At which biaxial strain in the (001) plane does the minimum direct gap of AlGaIn2N4 (Pc) reach 0.923 eV, within 0.009 eV? PBEsol calculations in VASP 6.6.1 are used to find out. Runs are available only at -1.6, -0.8, 0, +0.8 and +1.6 %.

The first run, at +1.6 %, gives 0.711 eV.

A run at one limit of the range gave a value that is too low. The search can only move inward from there. Next comes 0 %, with a result of 0.876 eV.

From the last two runs, a straight line places the target at roughly -0.46 %, so the nearest available setting, -0.8 %, is run next and gives 0.919 eV.

The search is complete after three runs, since this value is within the tolerance.

The complete set of runs, in the order they were made, appears in the table below.

```
strain (%)  minimum direct gap (eV)
1.6                           0.711
0                             0.876
-0.8                          0.919
```